For CuPt (R-3m), which strain along [0001] under uniaxial stress brings the maximum zone-centre phonon frequency without LO shift to 209.0 cm⁻¹, within 2.0 cm⁻¹? Each trial is a PBEsol calculation in the unnamed plane-wave code. The available settings are 0, +1.5, +3 and +4.5 %. There are no runs at any other setting.

At 0 %, the result is 247.2 cm⁻¹.

We started at one end of the settings and landed too high. So the search continues on the only side left, with +3 %, giving 221.0 cm⁻¹.

On a straight line through the last two results, the target sits at about +4.4 %. At +4.5 %, the nearest setting, we get 207.6 cm⁻¹.

That is within the tolerance, so the search stops here.